### A search among crystals that contain strontium for a given bulk modulus: progress report

We are looking for a crystal among 12 crystals that contain strontium whose bulk modulus is 59.3 GPa, to within 6.0 GPa. Each candidate is calculated with PBEsol in VASP, one after the other. Previous calculations supply the formation energy of each candidate. They are summarised in the following table.

| candidate | structure | formation energy (eV/atom) |
|---|---|---|
| Sr3SiO | Imma | −1.39 |
| SrTiO3 | cubic perovskite | −3.28 |
| K2SrNb2O7 | I4/mmm | −2.75 |
| BaSrAl8 | Cmmm | −0.23 |
| SrYPb6 | Fm-3m | −0.37 |
| SrHg2 | P6/mmm | −0.57 |
| SrPd | Cmcm | −0.54 |
| Sr6SnPbO2 | Fm-3m | −1.56 |
| SrTeO3 | P2_1/m | −2.02 |
| Cs5Sr2Sb3 | I4/mmm | −0.60 |
| SrGa2Pt3 | P6/mmm | −0.87 |
| Sr2TiNbO6 | P4/mmm | −3.15 |

Within crystals that contain strontium, earlier results link a higher formation energy to a lower bulk modulus in most cases. This relation shapes the choice of candidates. Our first calculation was for SrGa2Pt3. Its bulk modulus is 143.9 GPa. That is too high, so the next candidate should have a higher formation energy. We chose BaSrAl8, whose formation energy is −0.23 eV/atom, and it gives 56.1 GPa. That matches the target of 59.3 GPa within the tolerance, and the search ends after two runs.